Calculations with PBEsol, run in the unnamed code, were used to find the biaxial strain in the (001) plane that brings the mean nearest-neighbour distance of NbSiAs (P4/nmm) to 2.597 Å, allowing a deviation of 0.003 Å. Calculations for this entry are available only at -3.6, -2.4, -1.2 and 0 %.

Starting at -1.2 %, the calculation gives 2.576 Å. So far the result is too low. It is known that stretching a crystal usually moves its atoms apart, so 0 % is the natural next step, and it gives 2.595 Å. This meets the target of 2.597 Å within the tolerance, and the search is complete.